## Searching crystals of space group P4/nmm for a target density

Which of 12 crystals of space group P4/nmm has a density of 5.589 g/cm³, within 0.060 g/cm³? We calculate the density one candidate at a time with SevenNet-0+D3(BJ) in SevenNet 0.13.0.

Below is the mean atomic mass for all candidates, known before the search starts.

| candidate | mean atomic mass (u) |
|---|---|
| BaSnF4 | 55.3 |
| ZrSO | 46.4 |
| CaPbF4 | 53.9 |
| AgI | 117.4 |
| BaSrZrHfO6 | 59.1 |
| SrZnNF | 46.5 |
| SrIF | 77.8 |
| Sb2Se2O | 83.5 |
| LaZnNO | 58.6 |
| BiClO | 86.8 |
| LiInO2 | 38.4 |
| BaSrZrSnO6 | 53.1 |

Earlier results for crystals of space group P4/nmm show that those with a higher mean atomic mass mostly have a higher density, which helps choose where to look next. The search begins with BaSrZrHfO6. Its density is 6.733 g/cm³. The value lies above the target, and LiInO2, whose mean atomic mass of 38.4 u is lower, is tried next. The result is 5.441 g/cm³. Drawing a straight line through the last two points, the target should sit at a mean atomic mass near 40.8 u. The closest remaining candidate is ZrSO at 46.4 u, which gives 5.610 g/cm³. So this is the one, and no further candidates need checking.